A target mean nearest-neighbour distance among crystals of three elements

Here we search 11 crystals of three elements for one whose mean nearest-neighbour distance comes to 2.5976 Å within 0.0500 Å. Calculations with PET-OMAD-S in UPET 0.3.1 are run for one candidate at a time. We do not need to calculate the mean atomic mass, because it is already known for all candidates, and the table lists it.

| candidate | mean atomic mass (u) |
|---|---|
| LiInSe2 (P4/mmm) | 70 |
| Ba3BiN (P6_3/mmc) | 127 |
| Co2PdSi6 (P-3m1) | 44 |
| RbNa3Br4 (Pm-3m) | 59 |
| InCuO2 (P6_3/mmc) | 53 |
| Na3VTe4 (P-43m) | 79 |
| ZnGeO3 (R3c) | 37 |
| VAlO4 (I4_1/a) | 24 |
| CsNaSe (half-Heusler) | 78 |
| ZrPtSi (Pnma) | 105 |
| Cd2TeSe (P3m1) | 108 |

Among crystals of three elements, earlier results show that the mean nearest-neighbour distance is mostly larger when the mean atomic mass is higher. This guided which candidate we tried.

The calculation for InCuO2, the first candidate, gives 1.9121 Å.

This is too low, so we next take a crystal with a higher mean atomic mass: ZrPtSi, whose mean atomic mass is 105 u. It gives 2.5633 Å.

This crystal is therefore the one we set out to find, with 2.5976 Å as the target, and no further candidates needed checking.